## Finding the biaxial strain in the (0001) plane that gives MgSiN2 (R3m) a chosen mean nearest-neighbour distance

The biaxial strain in the (0001) plane is varied until the mean nearest-neighbour distance of MgSiN2 (R3m), calculated with SCAN in VASP 6.6.1, lies within 0.0020 Å of 1.7985 Å. The choice is limited to -1.5, 0, +1.5 and +3 %, since runs are possible only there.

At 0 %, the first run gives 1.7765 Å. So far the result is too low, and stretching a crystal usually moves its atoms apart. The search therefore continues with +3 %, giving 1.7988 Å.

The search therefore ends, since the result is within the tolerance. Interpolating between the runs gives about +2.96 % for exactly 1.7985 Å.